The question here was which of the 15 point defects in crystals that contain sulfur reaches a change in volume per atom of 1.431 % to within 0.100 %. I used r2SCAN in the unnamed code and calculated the candidates one after the other.

Earlier calculations give the distance to the site's neighbours for every candidate. I list them below.

```
candidate     crystal structure                      defect  mean distance to neighbours (Å)
BaYCuS3                    Cmcm  Ag-doped, cell of 36 atoms                             2.53
CdSbS2Br                   C2/m  Al-doped, cell of 30 atoms                             2.51
CdAg2SiS4                Pmn2_1  Zn-doped, cell of 32 atoms                             2.37
Cd8Se3S5                   P3m1   I-doped, cell of 48 atoms                             3.03
GeSnSeS3                     P1  As-doped, cell of 36 atoms                             2.52
Ag5PS4Cl2                  Amm2  Ge-doped, cell of 48 atoms                             2.22
CuCSN                       R3m   B-doped, cell of 52 atoms                             1.26
SnS2                      Fd-3m                    6.25% Fe                             2.34
Mg4ZnHgSe2S4                 Cm   N-doped, cell of 24 atoms                             2.01
GeS2                      I-42d  Si-doped, cell of 48 atoms                             2.14
BaBBiS4                     P-1  In-doped, cell of 42 atoms                             2.45
In2S3                      R-3c   Y-doped, cell of 30 atoms                             2.72
ZnCu2GeS4                Pmn2_1  Ga-doped, cell of 32 atoms                             2.28
CuBS2                     I-42d   O-doped, cell of 32 atoms                             1.42
AlCuHg2S4                   I-4  Bi-doped, cell of 40 atoms                             2.77
```

Among point defects in crystals that contain sulfur, a larger distance to the site's neighbours mostly goes with a larger change in volume per atom, according to earlier results. This helped me decide which candidate to try. The search started with O-doped CuBS2, whose change in volume per atom turned out to be -1.104 %. The value was too low. I therefore picked Si-doped GeS2, with a larger distance to the site's neighbours of 2.14 Å, and got -0.496 %. Because the result was too low, I looked for a larger distance to the site's neighbours and chose Y-doped In2S3 at 2.72 Å. I got 1.226 %. Using the last two results for a linear estimate, I expected the target at a distance to the site's neighbours of about 2.79 Å. Among the remaining crystals, Bi-doped AlCuHg2S4 with 2.77 Å was the nearest, and its result was 1.458 %. This crystal matches the target of 1.431 % within the tolerance, which ended my search.